# Selection of a crystal with a required mean nearest-neighbour distance from crystals of space group Pmmm

From a set of 14 crystals of space group Pmmm, a crystal with a mean nearest-neighbour distance of 2.6737 Å (tolerance 0.0300 Å) is sought. The calculations are carried out with r2SCAN in VASP, for one candidate at a time. The table below gives the known mean atomic mass for every candidate.

| candidate | mean atomic mass (u) |
|---|---|
| Mg3PtTe2Se2 | 85 |
| ZrHf2TaSi4 | 93 |
| ZnSnB4 | 38 |
| TiVGe2 | 61 |
| Y3ScAl2N6 | 37 |
| NbCoAgRh | 91 |
| Sn2Pb2Te3Se | 139 |
| Sc3AlN4 | 27 |
| Zr2SiSnO8 | 38 |
| ZrHf3PC3 | 87 |
| HfSn3O8 | 55 |
| ZrNb3C4 | 52 |
| Ti2TaVSi4 | 55 |
| Mg2Zn3CdO6 | 38 |

Among crystals of space group Pmmm, earlier results indicate that a higher mean atomic mass mostly goes with a larger mean nearest-neighbour distance. The choice of candidates follows this trend.

The initial calculation, for HfSn3O8, returns 2.0679 Å. With the value too low, ZrHf2TaSi4 is chosen next for its higher mean atomic mass of 93 u. The calculation returns 2.6692 Å. This lies within the tolerance around the target of 2.6737 Å, so this crystal is the one sought. The search required two runs.